## Determination of the biaxial strain in the (0001) plane at which TaMoSe2S2 (P3m1) attains a prescribed mean nearest-neighbour distance

At which biaxial strain in the (0001) plane does the mean nearest-neighbour distance of TaMoSe2S2 (P3m1) come to 2.457 Å, within 0.001 Å? Calculations with PBE+D3(BJ), carried out in GPAW, are used to answer this. Runs are possible at -4.5, -3, -1.5 and 0 %, and at no intermediate or other setting.

The search begins at 0 %, where the result is 2.477 Å.

The current value is too high. It is known that stretching a crystal usually moves its atoms apart, so the search continues with −1.5 %, which yields 2.466 Å.

Drawing a straight line through the last two points puts the target near −2.7 %. The next run is therefore made at −3 %, the nearest available setting, and gives 2.457 Å.

The target is thus met within the tolerance, and the search concludes after three runs.